Searching among crystals of space group C2 for a target band gap

Using r2SCAN in VASP 6.6.1, we calculate the band gap of 8 crystals of space group C2 one by one until a value of 2.5 eV, within 0.1 eV, is found. The calculations start from structures that had been relaxed with PBE+D3(BJ).

The table below lists the known mean atomic mass of every candidate.

```
candidate   mean atomic mass (u)
LiInP2O6                      28
NiRuCl6                       47
Se5S                          71
ZrTa2PtSe8                   107
Se5O                          68
InAgP2O6                      38
TeSe5                         87
NiIrCl6                       58
```

Earlier results for crystals of space group C2 show that those with a higher mean atomic mass mostly have a smaller band gap. This tendency guides the choice among the candidates.

The first candidate is NiIrCl6, with a band gap of 0.0 eV. Since the result is too low, the next candidate should have a lower mean atomic mass. We choose LiInP2O6, with 28 u, and obtain 2.5 eV. The search thus ends with this crystal, which meets the target within the tolerance.